Calculations with MACE-MPA-0, performed in MACE 0.3.16, were used to establish at which share of Nb replaced by Zr the formation energy of TaNbN (P31m) came to −1.05 eV/atom within a tolerance of 0.01 eV/atom. The calculations were restricted to 0, 33.3, 66.7 and 100 %, and no other settings were available.

The search began at 66.7 %, where the result was −1.01 eV/atom. The result exceeded the target. With only one run, the direction of change was not yet known, so a further run was made at 0 %, which gave −0.89 eV/atom. A linear estimate from the last two runs placed the target near 89 %. The run was made at the closest available setting, 100 %, and gave −1.05 eV/atom. The run at 100 % gave −1.05 eV/atom, which met the target of −1.05 eV/atom, so the search concluded after three runs.